**Screening of crystals that contain silver by formation energy**

A formation energy of −0.5292 eV/atom, within 0.0300 eV/atom, was sought among 14 crystals that contain silver by calculating one candidate at a time with rMS-RPBEl in VASP. For each candidate, the mean nearest-neighbour distance is known from previous calculations and is shown in the table below.

| candidate | mean nearest-neighbour distance (Å) |
|---|---|
| CuAg3 (Cu3Au type) | 2.8213 |
| AlAgS2 (I-42d) | 2.3524 |
| Al4Ni3Ag (P4/mmm) | 2.5124 |
| Al2Ag2SeS3 (C2) | 2.3685 |
| LiAgB2S4 (I-4) | 2.0903 |
| Ag3Pt (I4/mmm) | 2.8475 |
| Al3AgAs2Se2 (P-4m2) | 2.4846 |
| NbCo2Ag (Pm-3m) | 2.5484 |
| AlAgSeS (I2_12_12_1) | 2.3933 |
| Cu2Ag (cubic Laves) | 2.5723 |
| In4NiAg (P4/mmm) | 2.7151 |
| AlAgSe2 (I-42d) | 2.4827 |
| Ag3Pt (Cu3Au type) | 2.8573 |
| TiAlAg2 (P4/mmm) | 2.7636 |

Earlier results for crystals that contain silver show that those with a larger mean nearest-neighbour distance mostly have a higher formation energy. This relation was used to guide the choice of candidates. The first candidate is Ag3Pt (I4/mmm), whose formation energy was calculated as 0.0404 eV/atom. This result is too high, so a candidate with a smaller mean nearest-neighbour distance was taken next: Al3AgAs2Se2, with a mean nearest-neighbour distance of 2.4846 Å. It gave −0.5331 eV/atom. The search was accordingly concluded, this crystal being the one that was looked for.